This memo sets out a search among 13 sheets that contain antimony for an ionisation energy of 4.683 eV within 0.060 eV, calculating one candidate at a time with r2SCAN in VASP 6.6.1. The geometries used here are those obtained from an earlier relaxation with PBEsol. Previous calculations provide the band gap for each candidate, as follows.

```
candidate      band gap (eV)
Bi4Sb2Te9                1.0
BiSbS3                   1.0
Sb2PICl2                 1.2
SbP                      0.4
Bi2Sb2Te2SeS3            1.4
Bi6Sb2Se11S              1.0
BiSb3Te6                 1.0
Sb2O3                    4.0
Bi2Sb2Te5S               0.9
GeSnSb4Te8               0.6
Sb2As2Te5S               0.6
ScSb3Te3Se3              0.8
ScSbSe3                  0.7
```

Earlier results for sheets that contain antimony show that those with a larger band gap mostly have a higher ionisation energy. This guides the choice of candidates. We began with Bi4Sb2Te9, which gives 5.280 eV. The value exceeds the target. We therefore moved to GeSnSb4Te8, whose band gap is smaller at 0.6 eV, and obtained 4.696 eV. This crystal fits the target, and the search stops here.